Matching a wanted Debye temperature among crystals that contain aluminium

Here the question is which crystal among 15 crystals that contain aluminium reaches a Debye temperature of 441 K, within 20 K. We calculate the Debye temperature candidate by candidate with r2SCAN in VASP 6.6.1. To guide the choice, the table below lists the mean atomic mass of each candidate, which is already known.

```
candidate              mean atomic mass (u)
AlIn4Sb5 (I-4m2)                     109.51
GaAlSb2 (R3m)                         85.06
YScAlN3 (P3m1)                        33.81
YAl2 (cubic Laves)                    47.62
Al3SbAsP (Cm)                         51.43
Al4GaAs3P2 (I-4m2)                    46.44
AlPt (P2_13)                         111.03
Ga3AlN4 (Cm)                          36.52
Al2GaInSb2As2 (Pm)                    78.98
Al3GaH12 (R-3m)                       10.17
Mg2AlCuS4 (I-42m)                     33.42
AlGaBiAs (I2_12_12_1)                 95.15
AlGa2As2P (Imm2)                      57.87
AlGa4As5 (I-4)                        68.05
AlP (wurtzite)                        28.98
```

Earlier results for crystals that contain aluminium show that those with a higher mean atomic mass mostly have a lower Debye temperature, and we use this to guide the choice of candidates. We start with YScAlN3, whose Debye temperature comes out as 732 K. The result lies above the target. Following the rule of thumb, we pick a crystal whose mean atomic mass is higher, namely GaAlSb2 (85.06 u), and obtain 279 K. A straight line through the last two results puts the target at a mean atomic mass of about 66.73 u. Of the candidates left, AlGa4As5 is closest, at 68.05 u. It gives 359 K. From the last two results, a linear estimate gives a mean atomic mass of roughly 50.61 u. Among the candidates left, Al3SbAsP is nearest with 51.43 u. The result is 395 K. Because the value is below the target, we look for a lower mean atomic mass and take Al4GaAs3P2 (46.44 u). Its result is 440 K. That makes this crystal the one sought, and no further candidates need to be checked.